At which pressure does the lattice parameter c of RbLiAu2 (P4/mmm) reach 7.8124 Å, within 0.0030 Å? Calculations with PET-MAD-S 1.6 in UPET 0.3.1 answer the question. Calculations are available only at 0, 2, 4 and 8 GPa.

A first run at 0 GPa yields 7.8568 Å. So far the value is too high. It is known that pressure usually shortens the lattice parameters, and this points to 4 GPa as the next setting. The calculation there gives 7.8124 Å. That is close enough to the target of 7.8124 Å, and the search stops here.